Our aim was to locate the pressure at which Pb2AsI (Amm2) has a lattice parameter c of 12.28 Å, allowing a deviation of 0.04 Å, and we did this through a series of rev-vdW-DF2 calculations in VASP. The calculations could only be carried out at 0, 1, 2 and 3 GPa, so the answer has to be read from these settings.

We began at 0 GPa and obtained 12.86 Å. The value obtained so far was too high, and since pressure usually shortens the lattice parameters, the search moved to 1 GPa, which gave 12.56 Å. A straight line through the last two runs reaches the target at about 1.9 GPa. The nearest available setting is 2 GPa, and the run there gave 12.34 Å. The value moved toward the target but did not reach it, so we pushed on to 3 GPa and obtained 12.16 Å. With the neighbouring settings 2 GPa and 3 GPa bracketing the target of 12.28 Å but neither result within the tolerance, the search concluded without success. Of the two, 2 GPa came nearest, at 12.34 Å. Linear interpolation between them gives an estimate of about 2.3 GPa.